This example searches 13 crystals of space group Immm for a mean nearest-neighbour distance of 2.8188 Å, within 0.0300 Å. Using VASP with PBEsol, we calculate the candidates one by one.

We start from the mean atomic mass, which is known for all candidates. It is listed here:

| candidate | mean atomic mass (u) |
|---|---|
| HfNb3O8 | 48.8 |
| Hf3C2N | 95.6 |
| Ta2NbC3 | 81.8 |
| Li2HfO3 | 40.1 |
| Hf3V2N5 | 70.7 |
| MgAg2 | 80.0 |
| CdPb2Se2S | 119.5 |
| MnCoNi5Pt | 75.3 |
| Cu2Rh | 76.7 |
| NbPd2 | 101.9 |
| InTe | 121.2 |
| Ag5Br2Cl3 | 80.6 |
| BaS2 | 67.2 |

In earlier results for crystals of space group Immm, the mean atomic mass and the mean nearest-neighbour distance have mostly risen together, so that a higher mean atomic mass usually means a larger mean nearest-neighbour distance. We follow this pattern when choosing the next candidate. The first candidate is MnCoNi5Pt, with a mean nearest-neighbour distance of 2.4707 Å. Below the target: a higher mean atomic mass is needed, and NbPd2, at 101.9 u, gives 2.7761 Å. That is too low, so the next candidate should have a higher mean atomic mass: CdPb2Se2S, at 119.5 u. It gives 2.8230 Å. With this result the search ends: this crystal is the one that was looked for.